## Setting the maximum atomic spin moment of LiFeAgTe2 (C2/m) by pressure

For LiFeAgTe2 (C2/m), the pressure is sought that brings the maximum atomic spin moment to 2.57 μB, within 0.01 μB, using LDA calculations in GPAW. Before these calculations, all structures had been relaxed with PBEsol. Only the settings 0, 1.5, 3 and 6 GPa can be computed.

The first run, at 3 GPa, gives 2.67 μB. The value lies above the target. With one point the direction is unknown, so a second run follows at 0 GPa, giving 2.73 μB. The change went the wrong way, so the next run is at 6 GPa, on the opposite side, yielding 2.57 μB. That result meets the target of 2.57 μB within the tolerance. The search stops after three runs.